This section looks among 12 crystals of space group P3m1 for one whose effective hole mass lies within 0.060 mₑ of 0.268 mₑ. Each candidate was calculated in turn with PBE in CP2K 2026.2. For each candidate, the band gap was already available from earlier calculations. These values are as follows.

```
candidate,band gap (eV)
In2Ag4BrCl5,1.441
Ga3AlAs4,0.327
YGaP2,0.670
SiSnC2,1.345
KTiTlF6,3.969
B3SbAsP,0.575
BaZr2TiPb2O9,2.604
Zn5PbSe3S3,0.697
AlIn2AsP2,0.423
Hf2TiSnO8,3.787
MgZn2Se3,1.371
Ba2SrZr2SnO9,3.850
```

Earlier results show a tendency among crystals of space group P3m1: a larger band gap mostly goes with a larger effective hole mass. This served as a guide for the choice.

I began with BaZr2TiPb2O9, which gave 1.664 mₑ. To bring the value down, I chose Ga3AlAs4, whose band gap is smaller at 0.327 eV. Its result was 0.074 mₑ. A straight line through the last two results put the target at a band gap of about 0.605 eV. Of the remaining candidates, B3SbAsP came nearest (0.575 eV) and gave 0.271 mₑ. Its value matches the target of 0.268 mₑ within the tolerance, so this is the crystal I was looking for.